## Crystals of three elements screened for a given band gap

A band gap of 5.362 eV, within 0.200 eV, is looked for among 10 crystals of three elements. Candidates are calculated singly with G0W0@HSE06 in VASP. The crystal structures had been relaxed with HSE06 before these calculations. The candidates are listed with their known mean atomic mass.

```
candidate         structure  mean atomic mass (u)
LaNbS4                 C2/c                 60.01
AlBN2                   R3m                 16.45
ZnGeAs2               I-42d                 71.96
YBiO3                  P3m1                 69.18
YBiO3                 P-3m1                 69.18
ScBN2                   R3m                 20.95
YAlO3      cubic perovskite                 32.78
Ge4Te3Se                 Cm                 94.04
TiSiO4                F-43m                 23.32
LaAlO3     cubic perovskite                 42.78
```

Previous calculations on crystals of three elements mostly show a smaller band gap for those with a higher mean atomic mass. The search was guided accordingly.

1. YBiO3 (P-3m1) is calculated first, and its band gap comes out as 3.414 eV.
2. The result is below the target. LaAlO3, whose mean atomic mass is lower (42.78 u), is calculated next, and 5.273 eV is obtained.

The search is complete at this point. The crystal sought is this one, found after two runs.